# Screening of crystals that contain tin for a target effective electron mass

To identify a crystal with an effective electron mass of 0.127 mₑ (tolerance 0.020 mₑ) among 10 crystals that contain tin, PBEsol calculations were run in GPAW for one candidate at a time.

For each candidate, the minimum direct gap was already available from earlier calculations and is listed here.

```
candidate   structure  minimum direct gap (eV)
Si2SnO6            C2                      3.5
RbSnAs         P6_3mc                      0.5
SrSnO2         P2_1/m                      1.9
SnPbS4            I-4                      0.8
Si2GeSnO8        C2/m                      2.5
Cs2HgSnTe4      I-42m                      1.1
GeSnS2             Pm                      0.8
Ag2SnBr6        Fm-3m                      0.5
Cs2SnPbI6        P4/m                      0.7
Si2GeSnO8        Cmm2                      2.4
```

The choice was guided by earlier results for crystals that contain tin, in which a larger minimum direct gap mostly went with a larger effective electron mass.

For SnPbS4, the first crystal calculated, the result was 0.214 mₑ. Since the value exceeded the target, the next candidate had a smaller minimum direct gap. This was RbSnAs (0.5 eV), which gave 0.144 mₑ. This crystal was therefore the one sought, and the search ended.